### Target maximum atomic spin moment of AgRu (Cmmm): search over pressure

For AgRu (Cmmm), the pressure is varied until the maximum atomic spin moment is 0.448 μB within 0.008 μB. All runs use PBEsol in GPAW. Calculations can be run at 0, 3, 6 and 9 GPa only.

First run at 6 GPa: 0.404 μB. This is too low, and one run does not show which way to go. A second run at 3 GPa gives 0.453 μB. This meets the target within the tolerance. The search ends after two runs. Exactly 0.448 μB lies at about 3.31 GPa, by interpolation between runs.